### Finding a crystal with the wanted band gap among crystals of space group Cm

Which of these 13 crystals of space group Cm has a band gap of 0.88 eV, within 0.10 eV? I calculated the band gap with PBE in VASP, one candidate at a time.

The formation energy of each candidate is already known from earlier calculations, and I list it in the table below.

| candidate | formation energy (eV/atom) |
|---|---|
| Si8GeSn2C5 | 0.43 |
| NiAgAuPd | 0.05 |
| HfVSi8C10 | -0.11 |
| Ga3In3As2P4 | -0.29 |
| Al2In3BAs6 | -0.14 |
| MnZn5Te4Se2 | -0.48 |
| Zn2CdHgS4 | -0.55 |
| LaY2AlO6 | -3.24 |
| KScHg2F8 | -2.43 |
| ScAl4GaN6 | -1.25 |
| Ti2Nb3VN6 | -1.25 |
| Ta2AlCo8Ir | -0.23 |
| NaZr2HO5 | -2.64 |

Earlier results for crystals of space group Cm show that those with a higher formation energy mostly have a smaller band gap. I used this to guide the choice.

First candidate: HfVSi8C10, with 0.00 eV. That is too low, so next is a crystal with a lower formation energy: Zn2CdHgS4, with -0.55 eV/atom. It gives 0.81 eV. That is close enough to 0.88 eV, so the search ends with this crystal.